Finding the right maximum atomic spin moment among crystals of space group Pmmm

Here the search runs over 11 crystals of space group Pmmm: the aim is a maximum atomic spin moment of 3.022 μB, within 0.060 μB, and each candidate is calculated on its own with PBE in VASP. Earlier calculations already give the mean nearest-neighbour distance of each candidate, as the table below shows.

```
candidate    mean nearest-neighbour distance (Å)
CrFeNi2                                   2.4754
CoNiO2                                    2.0959
Fe3Mo3Ge2                                 2.6175
Mn2AuPd                                   2.7225
TiCrCN                                    2.0881
Fe2Co3Pd3                                 2.5791
Mn2Fe2Ni3Pd                               2.5380
MnFePdPt                                  2.6924
MnFeNiCu                                  2.5414
HfTi2WO8                                  2.0010
LiFeNiPt                                  2.5328
```

Earlier results for crystals of space group Pmmm show that those with a larger mean nearest-neighbour distance mostly have a larger maximum atomic spin moment as well, which helps to guide the choice. First up is TiCrCN: its maximum atomic spin moment comes out at 2.275 μB. The result falls short, pointing to a crystal with a larger mean nearest-neighbour distance. We take CrFeNi2, at 2.4754 Å, and obtain 2.475 μB. The last result is too low. Going to a larger mean nearest-neighbour distance means Fe2Co3Pd3, with 2.5791 Å, and its result is 3.056 μB. This crystal is the one the search set out to find.